# Density of CdGeH2O4 (Pm) as a function of biaxial strain in the (001) plane

This section describes a search for the biaxial strain in the (001) plane that brings the density of CdGeH2O4 (Pm) to 5.645 g/cm³, within 0.010 g/cm³. All runs use SevenNet-l3i5 in SevenNet. Runs can be carried out at -3, -2, -1 and 0 % only.

Starting at 0 %, the value obtained is 5.551 g/cm³. At this stage the result is too low. It is known that stretching a crystal usually lowers its density. The search therefore moves to -1 %, where the calculated value is 5.619 g/cm³. Moving in the same direction as before, the next run is made at -3 %. It gives 5.759 g/cm³. As the values at -3 % and -1 % lie on either side of the target, -2 % is taken as the next setting, with the result 5.689 g/cm³. No available setting reproduces 5.645 g/cm³ within the tolerance. The neighbouring settings -2 % and -1 % bracket the target, and the better of them, -1 %, gives 5.619 g/cm³. A straight line through both results reaches the target at approximately -1.4 %.